Which of 10 crystals of space group R3m has a band gap of 1.75 eV, to within 0.07 eV? To answer this, the band gap is calculated with SCAN in VASP 6.6.1 for one candidate at a time.

The candidates, together with their formation energies from earlier calculations, are listed below.

```
candidate    formation energy (eV/atom)
Zn2TeSe                          −0.598
Ti4NiPt3Ge4                      −1.084
AlTlAsP                          −0.225
SiSn2Pb5                          0.175
GaInSbN                           0.077
GeTe                             −0.044
ScBN2                            −0.830
YAlAsP                           −0.850
AlInP2                           −0.513
B5As4P                           −0.171
```

Previous results for crystals of space group R3m indicate that the band gap is mostly smaller where the formation energy is higher. This relation informs the selection.

For B5As4P, the first candidate, the calculation yields 1.34 eV.

To raise the result, the search moves to a lower formation energy, selecting AlTlAsP (−0.225 eV/atom). The value obtained is 0.39 eV.

The result for AlTlAsP has moved away from the target, contrary to the rule of thumb, which indicates that the formation energy is not the only factor involved. The search nonetheless continues. Being too low, this value points to a crystal with a lower formation energy. YAlAsP, with −0.850 eV/atom, is calculated next and gives 1.72 eV.

This identifies the crystal sought, and the search concludes after three runs.